Calculations with HSE06@PBE in GPAW 26.7.0, done one candidate at a time, were used to find which of 11 films with (11-20) faces has an electron affinity of 1.216 eV, within 0.090 eV. Geometries come from an earlier relaxation with PBEsol.

The table lists the band gap for each candidate, from previous calculations.

```
candidate         crystal structure                   film  band gap (eV)
LaYO3(11-20)                  P-3m1                  3.8 Å          4.263
AlGaInAs3(11-20)               P3m1                  4.1 Å          2.341
BaZrS3(11-20)                  P3m1                  4.5 Å          3.821
Ga3AlN4(11-20)                 P3m1                  7.9 Å          3.200
ZnSiCS(11-20)                     –  8 Å, S at the surface          1.627
NaLiCl2(11-20)                 R-3m                  9.4 Å          5.919
MgZnHgS3(11-20)                P3m1                  6.0 Å          2.991
LiYS2(11-20)                   R-3m                  5.8 Å          2.438
CdPbSeS(11-20)                  R3m                  6.0 Å          2.103
Al2SbAs(11-20)                 P3m1                 10.4 Å          1.571
BaCaS2(11-20)                  R-3m                  4.2 Å          3.624
```

For films with (11-20) faces, previous results show a trend: larger band gap, mostly smaller electron affinity. The choice of candidates follows it. The first run, for ZnSiCS(11-20), gives 3.739 eV. Too high. Moving to a larger band gap, I ran LaYO3(11-20) (band gap 4.263 eV) and got 1.259 eV. This crystal meets the target within the tolerance. Total: two runs.